# Matching a set density of states near the Fermi level within crystals of space group Cm that contain nitrogen

One candidate at a time, the density of states near the Fermi level of 11 crystals of space group Cm that contain nitrogen is calculated with PBEsol in SIESTA until one comes to 0.35 states/eV per atom, within 0.02 states/eV per atom.

From earlier calculations, the volume per atom values are as follows.

```
candidate    volume per atom (Å³)
Ta2V3CN4                      9.5
AlGaIn2AsN3                  15.7
AlGaAsN                      16.5
Ta2W3CN4                     10.4
AlGa3Sb2N2                   18.3
AlGa3AsPN2                   15.8
Ti3Ta2CN4                    10.2
In4Sb3N                      29.3
Ta2Nb3CN4                    10.8
Ga3SbAsPN2                   17.8
AlGa3InAs4N                  21.0
```

For crystals of space group Cm that contain nitrogen, previous results link a larger volume per atom to a lower density of states near the Fermi level in most cases, which informs the next choice.

First calculated: Ta2Nb3CN4, at 0.32 states/eV per atom. Since the value is below the target, a candidate with a smaller volume per atom follows: Ta2V3CN4, at 9.5 Å³. Result: 0.46 states/eV per atom. A straight line through the last two results puts the target at a volume per atom of about 10.5 Å³. Of the remaining candidates, Ta2W3CN4 comes nearest, with 10.4 Å³. It gives 0.35 states/eV per atom. It matches the target of 0.35 states/eV per atom. Search complete after three runs.